Search for a target density among crystals that contain tin

I look among 14 crystals that contain tin for one with a density of 4.16 g/cm³, to within 0.30 g/cm³. Each candidate is calculated in turn with LDA in VASP.

I already have the mean atomic mass for each of them:

\begin{tabular}{lrr}
\hline
candidate & structure & mean atomic mass (u) \\
\hline
SiSn & Pmma & 73 \\
GeSnSeS & P4/mmm & 76 \\
Ni2AgSn & Heusler & 86 \\
ZnAg2SnO4 & P-3m1 & 58 \\
TiSi8SnC10 & Pm & 26 \\
CoNiSn4 & R-3m & 99 \\
Au2PdSn2Sb & P-4m2 & 143 \\
GeSn3O8 & Immm & 46 \\
Si2GeSn & Cm & 62 \\
Cu3Sn & Pmmn & 77 \\
Ru2SnPbO6 & R3 & 62 \\
Si6GeSn & P-42m & 45 \\
Si3Ge3Sn2 & P3m1 & 67 \\
HfSiGeSnO8 & I-4m2 & 44 \\
\hline
\end{tabular}

Among crystals that contain tin, a higher mean atomic mass has mostly gone with a higher density in earlier results, so I let the mean atomic mass guide my choice.

I start with Ni2AgSn: 10.41 g/cm³. Too high. I switch to a lower mean atomic mass, choosing TiSi8SnC10 at 26 u: 3.89 g/cm³. This is the crystal I was looking for, and the search ends after two runs.